For Sn3Te2Se (P-3m1), the pressure is varied until the minimum optical phonon frequency comes within 3.00 cm⁻¹ of 53.51 cm⁻¹. All runs use PBEsol in VASP 6.6.1. Calculations can be run at 0, 2, 4 and 8 GPa and at no other settings.

First run: 27.48 cm⁻¹ at 0 GPa. The search began at the end of the range. That first value was too low. So the remaining settings all lie on one side. Next comes 4 GPa, which gives 69.62 cm⁻¹.

By a straight line through the last two results, the target lies at about 2.5 GPa. 2 GPa is the nearest setting that can be used. It gives 54.23 cm⁻¹. This is within the tolerance of the target. The search ends.